# Matching the volume per atom of LiAlO2 (R-3m) to a target through the pressure

Using Quantum ESPRESSO and PBEsol, we sought the pressure at which the volume per atom of LiAlO2 (R-3m) comes to 7.99 Å³, with a tolerance of 0.01 Å³. The calculations are limited to 0, 1.5, 3 and 4.5 GPa.

First result: 7.90 Å³, at 3 GPa. With the value too low and given that pressure lowers the volume per atom, the search continues at 1.5 GPa: 7.98 Å³. That matches 7.99 Å³ within tolerance, so the search stops here, after two runs.